At which pressure does the density of ZrHf2O6 (P-3m1) come to 9.446 g/cm³, within 0.020 g/cm³? This is determined from PBEsol calculations carried out in the unnamed code. Calculations can be carried out only at 0, 2.5, 5 and 10 GPa.

Starting at 0 GPa, the calculation returns 9.353 g/cm³. The current value is too low. It is known that pressure raises the density. The search therefore moves to 2.5 GPa, which yields 9.441 g/cm³. The target, 9.446 g/cm³, is thus reached within the tolerance after two runs.